The task is to find which of 9 crystals that contain oxygen has an effective electron mass of 0.74 mₑ, within 0.06 mₑ. The effective electron mass is calculated for one candidate at a time with PBEsol in GPAW 26.7.0. Values of band gap for each candidate, from earlier calculations, are listed below.

| candidate | structure | band gap (eV) |
|---|---|---|
| Cs6Cu2SO | P-3m1 | 1.704 |
| ZrO2 | P2_1/c | 3.578 |
| BaSrO4 | Pmn2_1 | 2.491 |
| ZnSi2GeO6 | R3 | 3.135 |
| TiSiN2O | Cm | 2.080 |
| LaScTa2O8 | P2 | 3.887 |
| Sn2SeO3 | R-3m | 1.602 |
| Sr2InPO6 | Fm-3m | 1.440 |
| ZrTi2SnO8 | Pmm2 | 2.363 |

The selection uses a trend from earlier results for crystals that contain oxygen: where the band gap is larger, the effective electron mass is mostly larger.

First run: Sr2InPO6, with an effective electron mass of 0.26 mₑ. Since the value is below the target, TiSiN2O is chosen next for its larger band gap of 2.080 eV. It yields 1.72 mₑ. From a straight line through the two most recent results, the target lies at a band gap of about 1.650 eV. The next run is therefore Sn2SeO3 (band gap 1.602 eV), giving 0.26 mₑ. Fitting a straight line to the last two points, the target corresponds to a band gap near 1.759 eV. Cs6Cu2SO, at 1.704 eV, is the nearest candidate left and yields 0.78 mₑ. The result matches the target, which identifies this crystal as the one sought and ends the search.